### Finding the strain along [001] under uniaxial stress at which Fe2Ni2O (Cmmm) reaches a target transverse strain

We want to know at which strain along [001] under uniaxial stress the transverse strain of Fe2Ni2O (Cmmm) comes to 0.397 %, allowing 0.040 % either way. PBEsol calculations in GPAW 26.7.0 will tell us. The settings you can choose from are -1.5, -0.75, +0.75 and +1.5 %, and nothing in between can be run.

At +1.5 %, the first calculation gives -0.440 %. We move to +0.75 %, since the value so far is too low and a crystal that is stretched in one direction usually shrinks across it. This run gives -0.221 %. Fitting a straight line through the last two runs gives about -1.37 % for the target. The next run is therefore at -1.5 %, the nearest available setting, and gives 0.393 %. The result is within the tolerance, and the search is finished after three runs.